## Which of the crystals of space group P3m1 came closest to the wanted volume per atom

Which of 13 crystals of space group P3m1 had a volume per atom of 24.300 Å³, within 0.700 Å³? To find out, we calculated the volume per atom of one candidate at a time, using LDA in SIESTA. We already had the mean atomic mass of all candidates, as shown in the table below.

```
candidate    mean atomic mass (u)
In4TeSe2S                      97
GaInGe2Te5                    108
ZrSnSe3S                       80
Nb3Ge2Sn3C4                    69
ZrGeSnC                        74
V4Ge3Sn2C3                     58
TaMoSeS3                       75
Zn3Hg3Te5Se                   126
Al2Co5Cu                       52
Al4Se3S                        47
ZrMoN                          67
HfV5CN5                        43
Mg5HgTe3S3                     67
```

Among crystals of space group P3m1, a higher mean atomic mass had mostly gone together with a larger volume per atom in earlier results. This pattern helped us decide which candidate to try. Our first calculation was for Nb3Ge2Sn3C4, which gave 17.714 Å³. We were below the target. Following the rule of thumb, we tried In4TeSe2S, whose mean atomic mass of 97 u is higher. The result was 28.739 Å³. The last two results defined a straight line, which met the target at a mean atomic mass of about 86 u. We chose ZrSnSe3S (80 u) as the closest match and obtained 23.811 Å³. Its result fell within the tolerance of the target, and we ended the search after three runs.